Finding the biaxial strain in the (010) plane that gives MgCoO2 (Pmn2_1) a target mean nearest-neighbour distance

The goal is the biaxial strain in the (010) plane that brings the mean nearest-neighbour distance of MgCoO2 (Pmn2_1) to 1.963 Å, within 0.001 Å. We calculate with PBEsol in Quantum ESPRESSO. The data set contains runs at -1, 0, +1 and +2 % only.

We start at 0 % and obtain 1.951 Å.

The current value is too low, and stretching a crystal usually moves its atoms apart. The search therefore continues with +2 %, where it finds 1.962 Å.

The result is close enough to the target, and no further run is needed.